The aim is to find, among 15 crystals that contain germanium, one with an elastic constant C33 of 86.2 GPa (tolerance 10.0 GPa). Each candidate is calculated in turn with PET-OMat-S in UPET 0.3.1.

Each candidate already has a calculated volume per atom from earlier work. These are the values:

```
candidate,structure,volume per atom (Å³)
Be2GeSnAs4,I-4,21.561
Os4Si3Ge,R3,14.111
Ni3PtGe4,R3,14.082
Si2Ge3Sn2C,R3m,22.587
GeSn,P3m1,30.191
MnCrGeP,P3m1,12.998
Co2NiSiGe,P-6m2,12.392
TiCo6Si3Ge3,P-6m2,12.326
TiGe3C4,P3m1,12.523
HfTiGe,R3m,19.994
CaHgGeSe3,P-6,32.384
WGeC2,P3m1,12.789
TiNiPd2Ge2,P-6m2,14.780
Si4Ge5Sn,R3m,23.384
GePb4Te5,R-3m,33.693
```

In crystals that contain germanium, the volume per atom and elastic constant C33 have mostly moved in opposite directions in earlier results: a larger volume per atom, a lower elastic constant C33. That is used to pick the next candidate.

1. The calculated elastic constant C33 of GePb4Te5, the first candidate, is 54.7 GPa.
2. Too low. Moving to a smaller volume per atom, I ran GeSn (volume per atom 30.191 Å³) and got 91.4 GPa.

That is close enough to 86.2 GPa to be within the tolerance, so this crystal is the one sought.